Calculations at the PBEsol level in VASP 6.6.1 are used here to find, one by one, which of 9 crystals that contain cadmium has an elastic constant C11 of 62 GPa, within 5 GPa.

Earlier calculations already provide formation energy for all candidates, summarised in this table.

```
candidate,formation energy (eV/atom)
AlCdPS (R3m),-0.611
Zn3CdO4 (R3m),-1.332
CdTe (zinc blende),-0.378
CdTiO3 (R3c),-2.334
MgZn4CdO6 (P3m1),-1.592
MgCd2Te2S (I-4m2),-0.577
KCdAs (P4/nmm),-0.413
Be3CdSeS3 (P3m1),-0.822
Cd3Te2S (I-4m2),-0.429
```

Guiding the choice is a rule from earlier results for crystals that contain cadmium: as formation energy rises, elastic constant C11 mostly falls. Starting with CdTe, the calculation gives 53 GPa. Since the result is too low, Cd3Te2S is chosen next for its lower formation energy of -0.429 eV/atom, and it gives 73 GPa. Too high. Next is KCdAs, whose formation energy of -0.413 eV/atom is higher, with a result of 70 GPa. Closest so far is KCdAs, at 70 GPa. Based on the results and the search rule, the wanted formation energy lies between -0.413 eV/atom and -0.378 eV/atom, but none of the candidates still untried falls there. The search is therefore closed without a match.